The question was at which biaxial strain in the (001) plane the effective electron mass of BiSbO4 (P2_1/c) reaches 0.430 mₑ, within 0.002 mₑ. I answered it with PBE+D3(BJ) calculations in CP2K. The crystal structures were relaxed with PBEsol before these calculations. Runs are possible at -4.5, -3, -1.5 and 0 % and at no setting in between.

First I tried 0 % and got 0.510 mₑ. After the first result came back too high at an end of the range, the search could only go one way. -1.5 % was next in line and returned 0.492 mₑ. The step was in the right direction but too short, so the next run was at -3 %, giving 0.436 mₑ. Since the last step moved toward the target without reaching it, I continued to -4.5 % and got 0.430 mₑ. Since that falls inside the tolerance, no further runs were needed. In total it took four runs.